The pressure is to be found at which CsLiZnF4 (P4/mmm) has an effective hole mass of 1.34 mₑ, within 0.01 mₑ. Calculations are done with PBEsol in VASP 6.6.1. Prior to these calculations, all structures had been relaxed with r2SCAN. No settings other than 0, 2, 4, 6 and 8 GPa are available for runs.

At 4 GPa, the first result is 1.45 mₑ. Too high. Since one run does not show which way to go, 8 GPa is tried next and gives 1.35 mₑ. The target of 1.34 mₑ is met within the tolerance. The search is complete after two runs.